This search looks for the biaxial strain in the (0001) plane that gives WSiC2 (P3m1) a volume per atom of 11.495 Å³, within 0.030 Å³. All runs use PBE in VASP 6.6.1. Only a fixed set of settings is available for runs, namely -3, -2, -1 and 0 %.

The first result, at 0 %, is 11.650 Å³. The value so far is too high. Since stretching a crystal usually gives it more volume, the next setting to try is −2 %, and it gives 11.304 Å³. A straight line through the last two runs reaches the target at about −0.9 %. The nearest available setting is −1 %, which gives 11.479 Å³. The target of 11.495 Å³ is met within the tolerance, and the search ends here.